## Finding the pressure that gives AlIn2N3 (Cmc2_1) a chosen volume per atom

This search looks for the pressure at which the volume per atom of AlIn2N3 (Cmc2_1) equals 14.03 Å³, to within 0.07 Å³. All runs are done with PBE in GPAW. The search is limited to the settings 0, 5, 10 and 20 GPa, since runs are possible there and nowhere else.

Starting at 10 GPa, the calculation gives 13.16 Å³. The current result is too low, and pressure lowers the volume per atom. The search therefore continues with 0 GPa, which gives 13.99 Å³. That lies within the tolerance around the target of 14.03 Å³. The search stops here.